Calculations with VASP at the PBEsol level are employed to determine the strain along [001] under uniaxial stress at which the band gap of SrTe (rock salt) equals 1.51 eV within 0.01 eV. It should be kept in mind that the available settings are limited to -3, -2, -1 and 0 %.

The first run, at 0 %, gives 1.55 eV.

A value that is too high at the very end of the range leaves only the settings on one side to be tried, and the search accordingly moved to -1 %, where the result was 1.51 eV.

Since this meets the target of 1.51 eV within the tolerance, the search ended here, having required two runs in all.